**The effective electron mass of crystals that contain oxygen and the choice of a candidate**

Among 14 crystals that contain oxygen, one with an effective electron mass of 0.899 mₑ to within 0.070 mₑ is sought. Each candidate in turn is calculated with PBEsol in the unnamed plane-wave code.

The band gap of every candidate is known from previous calculations and is collected in the following table.

\begin{tabular}{lrr}
\hline
candidate & structure & band gap (eV) \\
\hline
Ba2CaTi4PbO12 & Fmm2 & 2.239 \\
Ba2ZrSnO6 & P4/mmm & 3.364 \\
Li3AlGa2O6 & Cm & 1.169 \\
ScNbO4 & I4\_1/a & 3.360 \\
Lu2ScAlO6 & C2/m & 3.849 \\
YScNb2O8 & I-4 & 3.499 \\
Bi2SeO2 & I4/mmm & 0.437 \\
Hf3TiO8 & Cmmm & 1.684 \\
La2ZrPbO6 & R32 & 1.779 \\
ScAlIn2O6 & C2/m & 1.608 \\
BaCaTi2O6 & Pmm2 & 2.155 \\
MgCdO2 & P4/nmm & 0.708 \\
ScAlO3 & R-3c & 3.999 \\
NaLiCO3 & P6\_3/mmc & 3.064 \\
\hline
\end{tabular}

For crystals that contain oxygen, previous results indicate that the effective electron mass is mostly larger where the band gap is larger. The search uses this to select candidates. The first candidate is ScNbO4, whose effective electron mass comes out as 1.768 mₑ. To bring the value down, a crystal with a smaller band gap is needed. Ba2CaTi4PbO12, with 2.239 eV, gives 0.719 mₑ. Too low a result calls for a larger band gap. The choice falls on NaLiCO3, whose band gap is 3.064 eV, and it gives 0.739 mₑ. Taken together, the results and the rule that guided the search place the wanted crystal at a band gap between 3.064 eV and 3.360 eV. None of the candidates not yet computed falls in this interval, so the search ends without a match. The closest result is that of NaLiCO3, at 0.739 mₑ.